# Pressure as a handle on the minimum direct gap of GaAlP2 (P3m1)

At which pressure does the minimum direct gap of GaAlP2 (P3m1) come to 1.607 eV, within 0.005 eV? Calculations with PBEsol in VASP answer this. You may choose from 0, 0.5, 1 and 2 GPa, and no other settings are possible.

Starting at 0.5 GPa, the result is 1.583 eV. At this point the result is too low, but one run cannot show the direction. A second run at 0 GPa yields 1.559 eV. The last two runs, joined by a straight line, point to about 1.00 GPa. At 1 GPa, the nearest setting available, the result is 1.605 eV. That is close enough to 1.607 eV to lie within the tolerance, so the search stops after three runs.